## The shear strain between [001] and [110] at which ZnCd3S4 (P-43m) reaches a target minimum direct gap

Target: a minimum direct gap of 2.17 eV for ZnCd3S4 (P-43m), within 0.01 eV, reached by adjusting the shear strain between [001] and [110]. Method: LAK, in VASP. The structures used here had been relaxed beforehand with a different method, PBEsol. Calculations are available only at the following settings: 0, +1.5, +3 and +4.5 %.

We begin at 0 %, which yields 2.21 eV.

The value obtained at the extreme setting used first is too high. This leaves only the settings on one side to be examined, beginning with +1.5 %, for which the calculation gives 2.17 eV. With this the target of 2.17 eV is met within the tolerance, and the search is complete.